Calculations with BLYP+D3 in SIESTA are used to find at which biaxial strain in the (001) plane the band gap of SiO2 (rutile) equals 4.632 eV, within 0.020 eV. Calculations are available only at 0, +0.8, +1.6 and +2.4 %.

The first run, at 0 %, gives 4.871 eV. The search began at the end of the range of settings, where the result came out too high. This leaves settings on one side only. With +0.8 % the calculation gives 4.745 eV. By a linear estimate from the last two runs, the target lies at about +1.52 %. The closest setting that can be used is +1.6 %, and it gives 4.629 eV. That is close enough to the target of 4.632 eV, and the search stops here.